This memo tracks a search over 10 crystals of space group Pa-3. Target band gap: 4.71 eV, within 0.20 eV. Runs use LAK in VASP 6.6.1, one crystal at a time.

Mean nearest-neighbour distance for each candidate, known from earlier calculations:

| candidate | mean nearest-neighbour distance (Å) |
|---|---|
| SiO2 | 1.821 |
| MgSe2 | 2.506 |
| MgH2 | 1.957 |
| LuHO2 | 1.481 |
| PbO2 | 2.220 |
| PtN2 | 1.648 |
| PtAs2 | 2.472 |
| SnO2 | 2.100 |
| MgO2 | 1.697 |
| MgS2 | 2.254 |

The choice follows a trend seen in earlier results. For crystals of space group Pa-3, those with a larger mean nearest-neighbour distance mostly have a smaller band gap. MgS2 is calculated first and gives 3.21 eV. Too low. Next is a crystal with a smaller mean nearest-neighbour distance: MgH2, at 1.957 Å. It gives 3.47 eV. Too low, so we look for a smaller mean nearest-neighbour distance. MgO2 has 1.697 Å. It gives 4.75 eV. That matches the target of 4.71 eV. This is the crystal sought.